The aim is to find the pressure at which the lattice parameter a of ReWSe4 (P-6m2) reaches 3.225 Å, within 0.003 Å. This is determined by calculations with PBE+D3(BJ) in VASP 6.6.1. The runs are restricted to the settings 0, 1, 2 and 3 GPa.

At 0 GPa, the first calculation yielded 3.278 Å. As the result is too high and pressure usually shortens the lattice parameters, the search was moved accordingly. With 2 GPa, 3.237 Å was obtained. A linear estimate from the last two results places the target near 2.6 GPa. The closest available setting is 3 GPa, which gave 3.225 Å. The required value of 3.225 Å is reproduced within the tolerance. No further settings were tried.